The target is an effective electron mass of 0.325 mₑ, within 0.040 mₑ, among 13 crystals of four elements. The effective electron mass is obtained for one candidate at a time from PBE calculations in SIESTA. Earlier calculations provide the minimum direct gap for each candidate, as given in the following table.

```
candidate   structure  minimum direct gap (eV)
CdHgW2O8           P2                     2.57
NaLiTa2O6       Fm-3m                     2.19
Ca8ZnCdO10       R-3m                     2.58
Hf2SiSnO8       I-4m2                     3.11
YGaBN3           P3m1                     1.32
Mg2Zn4SeS5       P3m1                     1.93
Al3SbAsP           Cm                     1.00
Al3Ga3As5P       P3m1                     0.96
LiAgCO3            Pm                     2.41
YSc3InN5          R3m                     1.35
BaSrAsI           R3m                     1.86
ZrHfTi2O8        Imm2                     2.43
YScTa2O8          I-4                     4.00
```

Within crystals of four elements, earlier results show a larger effective electron mass mostly accompanying a larger minimum direct gap, which guides the selection.

1. For Al3Ga3As5P, the first candidate, the calculated effective electron mass is 0.069 mₑ.
2. Since the value is too low, a candidate with a larger minimum direct gap follows, namely YSc3InN5 with 1.35 eV. The calculation gives 0.351 mₑ.

This crystal is therefore the one sought, and the search ends.